The aim of this part of the work was to locate the thickness of a film with (010) faces for which the minimum direct gap of CsCN (Amm2) equals 5.199 eV within a tolerance of 0.010 eV. The calculations were carried out with r2SCAN in the unnamed code. Since runs are possible only at 8.6, 11.5, 14.4 and 17.2 Å, the answer is restricted to these values.

Starting at 17.2 Å, we obtain 5.139 eV.
With the first run at the edge of the range giving too low a value, the search could continue in one direction only, and the run at 11.5 Å then gave 5.292 eV.
The results at 11.5 Å and 17.2 Å enclose the target, and a run at 14.4 Å, between these two, gives 5.203 eV.
This is close enough to the target of 5.199 eV to fall within the tolerance, which ended the search.